This search runs through 10 crystals that contain magnesium, one PBE calculation in the unnamed plane-wave code at a time, until a density of 1.6 g/cm³, within 0.1 g/cm³, turns up. We already know the mean atomic mass for all candidates. Here are the values.

| candidate | structure | mean atomic mass (u) |
|---|---|---|
| MgZn3O4 | Pm-3m | 36 |
| MgSe5 | P6/mmm | 70 |
| Mg3Hf | Pmm2 | 63 |
| MgH2 | Cmce | 9 |
| MgSI | P4/mmm | 61 |
| Mg3Al3Pd2 | Pm-3m | 46 |
| MgO | P-3m1 | 20 |
| Mg3ZrN2 | P4/mmm | 32 |
| MgNi3Te4 | I-42m | 89 |
| Mg3ZnS4 | Cmmm | 33 |

Among crystals that contain magnesium, a higher mean atomic mass mostly goes with a higher density, according to earlier results. The search uses this to pick its next candidate. First up is MgZn3O4, yielding 5.9 g/cm³. To bring the value down, we try MgH2, with a mean atomic mass of 9 u, which is lower. It returns 1.6 g/cm³. This is the crystal the search is after, found after two runs.